Out of 10 crystals of three elements, we want the one with a volume per atom of 20.4 Å³, within 0.7 Å³. Candidates are calculated in turn with PET-OMAD-S, using UPET.

This table gives the known mean atomic mass for every candidate.

```
candidate  structure  mean atomic mass (u)
Cd2TeSe         P3m1                 107.8
WSiGe         Pmc2_1                  94.9
Cu2AgCl3       I-4m2                  56.9
KInSe2        I4/mcm                  78.0
La6MgAl       P4/mmm                 110.6
WMoO6         P4/mmm                  47.0
Al5Cu3Ag2       C2/m                  54.1
ScGaN2         P-4m2                  35.7
Cd2HgTe3      Cmc2_1                 134.7
AlGa3Sb4       P-43m                  90.4
```

The choice follows a trend seen for crystals of three elements. Earlier results show that a higher mean atomic mass mostly comes with a larger volume per atom.

We start with Al5Cu3Ag2: 14.9 Å³. Below the target, so a higher mean atomic mass is next: KInSe2 with 78.0 u. Result: 27.6 Å³. Drawing a line through the last two points, the target sits near a mean atomic mass of 64.5 u. Cu2AgCl3 comes closest with 56.9 u and gives 20.5 Å³. The search ends with Cu2AgCl3 at 20.5 Å³, after three runs.